Which of the films with (100) faces that contain selenium has the wanted surface energy

Using UPET with PET-MAD-S 1.6+D3(BJ), we calculate the surface energy of 9 films with (100) faces that contain selenium one at a time, until one reaches 0.40 J/m² within 0.01 J/m². The following table gives the mean nearest-neighbour distance for each candidate, as obtained in earlier calculations.

```
candidate        crystal structure    film  mean nearest-neighbour distance (Å)
TeSe(100)                       C2  16.5 Å                                2.532
Mg2HgTe2Se(100)               Imm2   6.7 Å                                2.668
ZnCd4Te4Se(100)              I-4m2   9.0 Å                                2.679
Cd2SeS(100)                 Pmn2_1   8.6 Å                                2.513
Zn4CdSe4S(100)                Imm2   8.0 Å                                2.374
Cd3Hg2SeS4(100)              I-4m2   6.3 Å                                2.505
Cd4HgTe4Se(100)               Imm2   9.1 Å                                2.717
Al2SeS(100)                 Pmn2_1   9.4 Å                                2.293
Zn5TeSeS3(100)                Imm2   4.0 Å                                2.294
```

In earlier results for films with (100) faces that contain selenium, crystals whose mean nearest-neighbour distance is larger mostly have a surface energy that is lower. This gives us a reasonable order in which to try the candidates. Our starting candidate is Al2SeS(100). Its surface energy turns out to be 0.80 J/m². The result is above the target. We therefore choose a candidate with a larger mean nearest-neighbour distance, namely Cd4HgTe4Se(100) at 2.717 Å, and obtain 0.36 J/m². The last two results give a linear estimate. The target should lie at a mean nearest-neighbour distance of about 2.678 Å. Among those left, ZnCd4Te4Se(100) is closest at 2.679 Å. It yields 0.41 J/m². This crystal is the one we were looking for, so the search ends here.